Screening crystals that contain silver by bulk modulus

This search asks which of 13 crystals that contain silver has a bulk modulus of 101 GPa, within 4 GPa. We calculate the bulk modulus with PET-OMat-S in UPET, one candidate at a time.

The following table lists the formation energy for each candidate, taken from earlier calculations.

| candidate | formation energy (eV/atom) |
|---|---|
| LiIn2AgS4 (I-4) | -0.7033 |
| NiCuAg4Sn2 (P-4m2) | -0.0009 |
| NiAgAu4Sn6 (P3m1) | -0.1686 |
| Th2Ag (I4/mcm) | -0.0758 |
| AlCo2Ag3 (P2/m) | 0.1842 |
| InCoAgPd (P3m1) | 0.1607 |
| Ca2Ga3Ag3 (Pm) | -0.2992 |
| InAgAu4Sn6 (P3m1) | -0.1076 |
| Fe3Ag4Pd3Pt2 (P2/m) | 0.0406 |
| LiAg2 (P-3m1) | -0.1276 |
| CuAg3 (Cu3Au type) | 0.0741 |
| NbCoAg (Imma) | 0.3628 |
| AgSn3 (P-6m2) | 0.0486 |

The search draws on a trend from earlier results: crystals that contain silver with a higher formation energy mostly have a higher bulk modulus.

The search begins with NiAgAu4Sn6, which gives 70 GPa.

Since the value is too low, we move to a higher formation energy and calculate AgSn3 (0.0486 eV/atom), which yields 51 GPa.

With AgSn3, the value moves away from the target, which shows that the formation energy is not the only factor at work. To raise the value, the next candidate is NbCoAg, with a higher formation energy of 0.3628 eV/atom. It gives 157 GPa.

A linear estimate from the last two results places the target near a formation energy of 0.1968 eV/atom. The closest remaining candidate is AlCo2Ag3, at 0.1842 eV/atom, which yields 107 GPa.

A straight line through the last two results puts the target at a formation energy of about 0.1628 eV/atom. Among the remaining candidates, InCoAgPd comes nearest (0.1607 eV/atom), and it gives 102 GPa.

This crystal meets the target, and the search ends.